For Rh (fcc), we need the isotropic strain at which its shortest interatomic distance comes to 2.696 Å within 0.005 Å. We find it with PBE runs in the unnamed plane-wave code. The available settings are -3, -2.5, -2, -1.5, -1, -0.5, 0, +0.5, +1, +1.5, +2 and +2.5 %, and runs are limited to these.

A first run at +0.5 % returns 2.723 Å. It is known that stretching the lattice lengthens the bonds. As the current value is too high, the search moves to -1.5 % and obtains 2.669 Å. A straight line through the last two runs reaches the target at about -0.50 %. The nearest available setting is -0.5 %, which gives 2.696 Å. The target of 2.696 Å is thus met within the tolerance after three runs.